The task is to pick out, from 10 crystals of space group I-4m2 that contain selenium, one with a maximum zone-centre phonon frequency without LO shift of 196.04 cm⁻¹ within 10.00 cm⁻¹. The candidates are calculated singly with PBEsol in VASP 6.6.1.

From previous calculations we know the bulk modulus for every candidate. Here they are:

| candidate | bulk modulus (GPa) |
|---|---|
| Zn5TeSe2S2 | 66.4 |
| Zn3Be2Se4S | 73.5 |
| MgHg2SeS2 | 55.9 |
| BeCd2Se3 | 59.3 |
| Al2AgAsSe2 | 64.8 |
| Hg5SeS4 | 58.2 |
| Zn4CdSe3S2 | 67.3 |
| Hg5TeSe4 | 49.3 |
| Cd5TeSe2S2 | 52.7 |
| Cd2HgSe2S | 55.0 |

For crystals of space group I-4m2 that contain selenium, past results suggest that a higher maximum zone-centre phonon frequency without LO shift usually comes with a higher bulk modulus. We pick candidates with that in mind. The first candidate is Al2AgAsSe2, and it gives 393.65 cm⁻¹. The value is too high, so we went for Cd5TeSe2S2, which has a lower bulk modulus of 52.7 GPa. It gives 265.05 cm⁻¹. To bring the value down to the target, we chose a crystal with a lower bulk modulus, namely Hg5TeSe4 at 49.3 GPa. The result is 163.69 cm⁻¹. We are stopping the search at this point. Based on what we have computed and on the rule we followed, the wanted bulk modulus lies somewhere between 49.3 GPa and 52.7 GPa. None of the candidates still untried sits in that interval. For the record, Hg5TeSe4's value of 163.69 cm⁻¹ was the closest we got.